**Search over pressure for a chosen lattice parameter c of AlGaB2N4 (P3m1)**

Using PBE+D3(BJ) in Quantum ESPRESSO 7.5, I searched for the pressure at which AlGaB2N4 (P3m1) has a lattice parameter c of 13.307 Å, to within 0.060 Å. The available runs cover 0, 2, 4 and 8 GPa and nothing in between.

Starting at 0 GPa, I obtain 13.737 Å. With the value too high, I used what is known from physics: pressure usually shortens the lattice parameters. That pointed me to 2 GPa, and the run gave 13.271 Å. With 13.271 Å at 2 GPa, the target is met after two runs.